### A screen of crystals of three elements for a given mean nearest-neighbour distance

Which of 10 crystals of three elements has a mean nearest-neighbour distance of 1.969 Å, within 0.010 Å? We calculate the mean nearest-neighbour distance for one candidate at a time, with MACE-MPA-0 in MACE.

We start from the mean atomic mass, which is known for all candidates:

```
candidate                  mean atomic mass (u)
TiAlCo (I4mm)                                45
TaAlCo2 (P4/mmm)                             81
CaZrO3 (cubic perovskite)                    36
Cu3Pd3Sn2 (Pmm2)                             93
Si2GeSn (R3m)                                62
Ce4Se3O4 (Amm2)                              78
Mg3TeO6 (R-3)                                30
HfTi3Se8 (I-42m)                             79
MnFe4Ni11 (Cm)                               58
Nb4As2O (P-6m2)                              77
```

The mean atomic mass helps us here. In earlier results for crystals of three elements, crystals with a higher mean atomic mass mostly also had a larger mean nearest-neighbour distance.

1. The search begins with HfTi3Se8, which gives 2.530 Å.
2. This is too high. So we pick a crystal with a lower mean atomic mass: CaZrO3, with 36 u. It gives 2.253 Å.
3. The result is too high. A crystal with a lower mean atomic mass should help. We choose Mg3TeO6, at 30 u, and get 1.973 Å.

The result is close enough to 1.969 Å, and the search stops here.